The task: find the pressure at which ZrO2 (P4_2/nmc) has a lattice parameter a of 3.572 Å, give or take 0.002 Å. Each trial is a PET-OMAD-S calculation run in UPET. For this exercise, a calculation can be done at 0, 2, 4 and 6 GPa, but not in between or beyond these values.

Run one is at 0 GPa and yields 3.583 Å. The current value is too high, and pressure usually shortens the lattice parameters. Both together point to 4 GPa as the next setting. Running it gives 3.563 Å. A straight line through the last two runs reaches the target at about 2.2 GPa. The nearest available setting is 2 GPa, and it gives 3.573 Å. That is within the tolerance of the target, so no further runs are needed.